# Finding the biaxial strain in the (001) plane that gives AlGaInP3 (Imm2) a chosen mean nearest-neighbour distance

The task: find the biaxial strain in the (001) plane at which AlGaInP3 (Imm2) has a mean nearest-neighbour distance of 2.445 Å, within 0.001 Å. We calculate with PBE in CP2K. Runs are available at 0, +1, +2 and +3 % and at no other setting, so the answer must be one of these.

We begin at +3 %, which gives 2.454 Å. The value so far is too high. Since stretching a crystal usually moves its atoms apart, we move to +2 %, which gives 2.445 Å. This result meets the target within the tolerance, and the search ends.